Calculations with PBEsol in VASP are used to track down the strain along [11-20] under uniaxial stress at which the mean nearest-neighbour distance of InP (wurtzite) comes to 2.538 Å, allowing a margin of 0.001 Å. Runs are available at -2.4, -1.6, -0.8 and 0 % and at no other settings.

At 0 %, the opening run comes out at 2.543 Å. It is known that stretching a crystal usually moves its atoms apart. Since the value found so far is too high, the search shifts accordingly to -0.8 %, where the result is 2.538 Å. The result sits close enough to the target to count as a hit, and the search finishes after two runs.